### Selection by maximum gap near the Fermi level from point defects in crystals that contain gallium

The task in this entry is to find, among 12 point defects in crystals that contain gallium, one whose maximum gap near the Fermi level is 0.524 eV within 0.070 eV. Each candidate is calculated separately with PBE in VASP. Earlier calculations give the following values of distance to the site's neighbours for the candidates.

| candidate | crystal structure | defect | mean distance to neighbours (Å) |
|---|---|---|---|
| GaAlSb2 | P-4m2 | Zn-doped, cell of 32 atoms | 2.6555 |
| ScGaN2 | R-3m | 7.14% Si | 2.5512 |
| AlGaO3 | Cm | 5.56% N | 1.9262 |
| GaInCdO4 | Imma | N-doped, cell of 28 atoms | 2.1400 |
| AlGa4As4P | R3m | S-doped, cell of 30 atoms | 2.4975 |
| Al5GaN6 | Cm | 16.7% C | 1.9924 |
| Al3Ga2SbAs4 | R3m | Zn-doped, cell of 30 atoms | 2.4915 |
| Al2GaInP4 | P-42m | Sn-doped, cell of 32 atoms | 2.5489 |
| ScGaO3 | R3c | 8.33% N | 2.1438 |
| La2AlGaO6 | R-3 | Pb-doped, cell of 40 atoms | 2.2627 |
| Ga2BP3 | Pm | In-doped, cell of 24 atoms | 2.4484 |
| Ga2O3 | R-3c | Zn-doped, cell of 40 atoms | 2.1010 |

In earlier results for point defects in crystals that contain gallium, crystals with a larger distance to the site's neighbours mostly had a smaller maximum gap near the Fermi level. I rely on this when picking the next candidate.

I start with Zn-doped Ga2O3 and obtain 2.187 eV.

The value exceeds the target. Next comes ScGaN2 with 7.14% Si, with a larger distance to the site's neighbours of 2.5512 Å, and it gives 0.515 eV.

This crystal meets the target of 0.524 eV, so the search ends here.